Calculations with LDA+SOC in GPAW 26.7.0 show at which biaxial strain in the (0001) plane the band gap of BaTiO3 (R3m) comes to 2.627 eV, within 0.006 eV. The crystal structures had been relaxed with PBE before these calculations. The calculations can be done at 0, +1, +2 and +3 % only.

At 0 %, the first run yields 2.508 eV. The search started from an extreme setting. That run gave a value that was too low. All remaining settings therefore lie on one side. The next choice was +1 %, which gave 2.554 eV.

A straight line through the last two runs reaches the target at about +2.6 %. The nearest available setting is +3 %. It gives 2.627 eV. This meets the target of 2.627 eV within the tolerance. The search ends after three runs.

The table below lists all runs in the order they were made.

```
strain (%)  band gap (eV)
0                   2.508
1                   2.554
3                   2.627
```